Using SIESTA with PBEsol, we determine the strain along [100] under uniaxial stress at which the volume per atom of HfO2 (Pca2_1) comes to 11.092 Å³, allowing a tolerance of 0.008 Å³. Runs are limited to -1, 0, +1 and +2 %, and no intermediate settings are available.

Starting at 0 %, we obtain 10.982 Å³. So far the value is too low. It is known that stretching a crystal usually gives it more volume. The search therefore moves to +1 %, which gives 11.037 Å³. A straight line through the last two runs reaches the target at about +2.0 %. The nearest available setting is +2 %, which gives 11.090 Å³. The result of 11.090 Å³ at +2 % is within the tolerance, which completes the search after three runs.